**Setting the mean nearest-neighbour distance of WSi2 (P6_222) by varying the biaxial strain in the (10-10) plane**

Calculations with PBEsol in GPAW 26.7.0 are used to find the biaxial strain in the (10-10) plane at which the mean nearest-neighbour distance of WSi2 (P6_222) equals 2.590 Å within 0.002 Å. Only the settings 0, +0.75, +1.5 and +2.25 % are available for calculation, and no values in between can be run.

First, +0.75 %: the run gives 2.578 Å.

It is known that stretching a crystal usually moves its atoms apart. Because the current value is too low, the next run used +2.25 % and obtained 2.599 Å.

By a straight line through the last two runs, the target lies at about +1.61 %. Taking the nearest setting, +1.5 %, the result is 2.591 Å.

That result is within the tolerance, and the search stops after three runs.